Finding the pressure that gives MgTe (wurtzite) the wanted band gap

For MgTe (wurtzite), we search for the pressure that gives a band gap of 2.61 eV, within 0.02 eV. Each run uses LDA in Elk. We take the structures from an earlier relaxation with PBEsol. We pick the answer from 0, 1, 2, 3 and 4 GPa, because those are the only settings we can run.

The first run, at 0 GPa, gives 2.28 eV. We begin at the edge of the range and get a value that is too low. This leaves one direction open, so we continue with 2 GPa and obtain 2.50 eV. From the last two runs, a linear estimate gives about 3.0 GPa. The nearest setting we can use is 3 GPa, and it gives 2.61 eV. The run at 3 GPa gives 2.61 eV and so meets the target of 2.61 eV.

The following table collects the runs described above in the order in which they were carried out.

| pressure (GPa) | band gap (eV) |
|---|---|
| 0 | 2.28 |
| 2 | 2.50 |
| 3 | 2.61 |